**A screen of films that contain sulfur for a chosen ionisation energy**

Among 12 films that contain sulfur, we look for an ionisation energy of 4.400 eV, allowing a tolerance of 0.060 eV. The ionisation energy is computed with AM05 in SIESTA, one candidate at a time. Earlier calculations provide the mean nearest-neighbour distance for every candidate. These values are collected below.

| candidate | crystal structure | film | mean nearest-neighbour distance (Å) |
|---|---|---|---|
| Cd2SeS(100) | Pmn2_1 | 8.6 Å | 2.52 |
| NaBiSeS(11-20) | R3m | 6.1 Å | 2.72 |
| Cd3TeSeS(010) | Cm | 8.7 Å | 2.58 |
| ZnCd2SeS2(11-20) | P3m1 | 4.1 Å | 2.39 |
| Cd3Hg3Te2S4(11-20) | – | 7 Å, S at the surface | 2.64 |
| Zn3Cd2S5(11-20) | R3m | 3.9 Å | 2.31 |
| Zn5TeSe2S2(100) | I-4m2 | 8.1 Å | 2.39 |
| KYS2(11-20) | R-3m | 8.1 Å | 2.75 |
| ZnHgS2(11-20) | R3m | 5.9 Å | 2.35 |
| Hg2TeS(11-20) | R3m | 6.6 Å | 2.59 |
| MgS(001) | rock salt | 10.4 Å | 2.56 |
| Na4SeS(101) | P4/mmm | 3.8 Å | 2.84 |

Earlier results for films that contain sulfur show that those with a larger mean nearest-neighbour distance mostly have a lower ionisation energy. This tendency guides the choice among the candidates. Starting with ZnHgS2(11-20), we obtain an ionisation energy of 5.605 eV. The result lies above the target. Moving to a larger mean nearest-neighbour distance, we calculate Cd3Hg3Te2S4(11-20) (mean nearest-neighbour distance 2.64 Å) and find 5.517 eV. This is too high, so a crystal with a larger mean nearest-neighbour distance comes next: Na4SeS(101), whose mean nearest-neighbour distance is 2.84 Å. It gives 3.612 eV. A linear estimate from the last two results places the target near a mean nearest-neighbour distance of 2.76 Å. The closest remaining candidate is KYS2(11-20) (2.75 Å), which yields 4.402 eV. With this result, the crystal sought has been found, after four runs in total.